Screening crystals of space group R3 for a target elastic constant C33

This search goes through 14 crystals of space group R3 to find one with an elastic constant C33 of 259 GPa within 8 GPa. The calculations use PET-OMat-S in UPET, one crystal at a time.

The table below gives the volume per atom of the candidates, as obtained in earlier calculations.

| candidate | volume per atom (Å³) |
|---|---|
| VCd2BO6 | 11.80 |
| BaTiFe2O6 | 12.33 |
| Al3Co4Si | 11.75 |
| ScFe2BiO6 | 12.10 |
| Ti2FeNiO6 | 10.64 |
| Si11Sn | 21.47 |
| Ge7Sn5 | 28.96 |
| Co3TeO6 | 11.10 |
| Ru4Ge3C | 13.79 |
| TiAlBi2O6 | 12.16 |
| Ni4Si3Ge | 11.87 |
| Cd2WGeO6 | 14.17 |
| V2IrRuO6 | 10.70 |
| Sc2AlFeO6 | 10.65 |

Among crystals of space group R3, a larger volume per atom has mostly gone together with a lower elastic constant C33 in earlier results. The search uses this as a guide.

The search begins with VCd2BO6. Its calculated elastic constant C33 is 149 GPa. This is too low, so a crystal with a smaller volume per atom is next: Sc2AlFeO6, whose volume per atom is 10.65 Å³. It gives 259 GPa. The search is complete after two runs, with this crystal as the result.